### A survey of crystals that contain calcium for a chosen transverse speed of sound

Calculations with VASP 6.6.1 at the PBE level are applied to 11 crystals that contain calcium, one at a time, to find a crystal whose transverse speed of sound is 1.827 km/s within 0.080 km/s.

Earlier calculations provide the mean nearest-neighbour distance for every candidate, as summarised below.

| candidate | structure | mean nearest-neighbour distance (Å) |
|---|---|---|
| CaMgGe | half-Heusler | 2.94 |
| SrCaHf2O6 | Cmmm | 2.18 |
| BaCa2AsP | P4mm | 2.88 |
| CaCdAsBr | Pmm2 | 2.72 |
| Ca2TaAlO6 | P4/mmm | 2.05 |
| Ca3PI3 | Pm-3m | 3.10 |
| CaTaO3 | cubic perovskite | 2.18 |
| Ca6Ge2SO | Fm-3m | 2.63 |
| K5SrCaP3 | I-4m2 | 3.28 |
| CaTi2PbO6 | Pmm2 | 1.97 |
| Ca3PbF8 | Pm-3m | 2.43 |

Earlier results for crystals that contain calcium show that those with a larger mean nearest-neighbour distance mostly have a lower transverse speed of sound, and this trend guided the choice of candidates.

Calculated first, Ca3PbF8 has a transverse speed of sound of 2.687 km/s. Because the last value is too high, BaCa2AsP is chosen next for its larger mean nearest-neighbour distance of 2.88 Å, yielding 1.782 km/s. This value matches the target of 1.827 km/s within the tolerance, so this crystal is the one sought.